The target is a lattice parameter c of 6.0042 Å ± 0.0060 Å for Sn2SeS3 (P-3m1). The required share of Sn replaced by Hf is found from r2SCAN+rVV10 runs in the unnamed code. Calculations are available only at 0, 25, 50, 75 and 100 %.

We begin at 0 % and obtain 6.0525 Å. The opening run at an extreme setting came out too high, which leaves settings on one side only. At 50 %, the value is 6.0244 Å. A straight line through the last two runs reaches the target at about 86 %. The nearest available setting, 75 %, gives 6.0222 Å. The direction is right, the step too small. At 100 %, further on, the result is 5.9919 Å. The search ends without a match. The target of 6.0042 Å falls between the results for 75 % and 100 %, adjacent settings, yet neither is within tolerance. The nearest is 100 % (5.9919 Å). Interpolating linearly, the target would be reached at about 90 %.